### Finding the strain along [010] under uniaxial stress that sets the uniaxial stress of NiPtSi2 (Pmc2_1)

At what strain along [010] under uniaxial stress does the uniaxial stress of NiPtSi2 (Pmc2_1) reach 3.174 GPa, to within 0.300 GPa? We answer this with calculations using PBE in VASP 6.6.1. The calculations can be carried out only at the following settings: -2, -1, +1 and +2 %.

A first calculation at -1 % yields -1.724 GPa. As the current value is too low and more stretching needs more tensile stress, the search moves to +1 %. This gives 1.616 GPa.

A linear estimate from the last two runs puts the target at roughly +1.9 %. The nearest setting we can use is +2 %, and there the result is 3.085 GPa. This meets the target of 3.174 GPa within the tolerance, and the search ends after three runs.